Goal: which of 9 crystals of space group Amm2 that contain sulfur has a volume per atom of 26.545 Å³, within 0.300 Å³? Volume per atom calculated one candidate at a time, with rev-vdW-DF2 in VASP.

Each candidate's mean atomic mass is already available. Here it is.

| candidate | mean atomic mass (u) |
|---|---|
| HgSnTeS | 119.74 |
| Pb2SeS | 131.36 |
| MgPb5Se2S4 | 112.21 |
| CuBS2 | 34.62 |
| Sn6Se5S | 94.93 |
| CdPbS2 | 95.93 |
| Zn2SeS | 60.45 |
| CdPbSeS | 107.66 |
| W3S4O5 | 63.31 |

For crystals of space group Amm2 that contain sulfur, a higher mean atomic mass mostly goes with a larger volume per atom. That is from earlier results. We use it to pick the next candidate. Zn2SeS first. Result: 20.038 Å³. Under target, so higher mean atomic mass next. Candidate MgPb5Se2S4, mean atomic mass 112.21 u. Result: 26.039 Å³. From the last two results, a straight line points to a mean atomic mass of about 116.57 u. Ran HgSnTeS (119.74 u): 26.566 Å³. This is the one. We stop here.